# The volume per atom of MgSe (rock salt) as a function of strain along [111] under uniaxial stress

At which strain along [111] under uniaxial stress does MgSe (rock salt) have a volume per atom of 19.89 Å³, within 0.02 Å³? Calculations with PBEsol in VASP 6.6.1 provide the answer. It is worth keeping in mind that the runs are limited to a fixed set of settings, namely -4.5, -3, -1.5 and 0 %.

At 0 %, the starting point, the result is 20.21 Å³.

Our current result is too high. We know from physics that stretching a crystal usually gives it more volume. This points to -3 % as the next setting, and the calculation gives 19.89 Å³. With this value inside the tolerance, the search is complete after two runs.